The aim is to find the shear strain between [11-20] and [0001] at which BaSi2 (CdI2 type) has a maximum zone-centre phonon frequency without LO shift of 411.4 cm⁻¹, to within 0.4 cm⁻¹. Calculations use PBE+D3 in CP2K 2026.2. Runs are possible only at 0, +1.5, +3 and +4.5 %.

The first run, at +1.5 %, gives 405.6 cm⁻¹.

This lies below the target. A second setting, +3 %, is tried to find the direction. The result is 408.3 cm⁻¹.

Drawing a straight line through the last two results gives about +4.7 %. At +4.5 %, the nearest setting, the result is 411.3 cm⁻¹.

The result meets the target of 411.4 cm⁻¹ within the tolerance. The search ends after three runs.